We have 14 crystals that contain indium and want one with an effective electron mass of 0.55 mₑ, give or take 0.02 mₑ. Each candidate gets its own mBJ calculation in VASP. All calculations start from crystal structures that PBE has already relaxed.

Earlier calculations already give the band gap of each candidate, listed below.

\begin{tabular}{lr}
\hline
candidate & band gap (eV) \\
\hline
Al2InSbAs2 (Imm2) & 0.98 \\
Y2Sc2AlInN6 (C2) & 2.03 \\
YSc4Al4InN10 (P-1) & 1.91 \\
YIn2N3 (Immm) & 1.28 \\
Al2GaInN4 (Pm) & 2.53 \\
Li4AlGa2InO8 (C2) & 4.82 \\
AlIn5P6 (Pm) & 1.67 \\
YAlInN3 (I4mm) & 1.80 \\
GaInBN3 (P3m1) & 1.56 \\
Al3InO6 (Cm) & 4.91 \\
GaInP2 (R3m) & 1.50 \\
AlGa3In2N6 (Pm) & 1.52 \\
In4SbAsP2 (P-42m) & 0.44 \\
AlIn3Sb2P2 (Cm) & 0.74 \\
\hline
\end{tabular}

In earlier results for crystals that contain indium, candidates whose band gap is larger mostly have an effective electron mass that is larger. This guides which one the search tries.

1. For AlIn3Sb2P2, the first candidate, the calculation returns 0.08 mₑ.
2. Too low. We turn to Li4AlGa2InO8, whose band gap is larger at 4.82 eV, and obtain 0.55 mₑ.

That matches the target of 0.55 mₑ, and the search ends after two runs.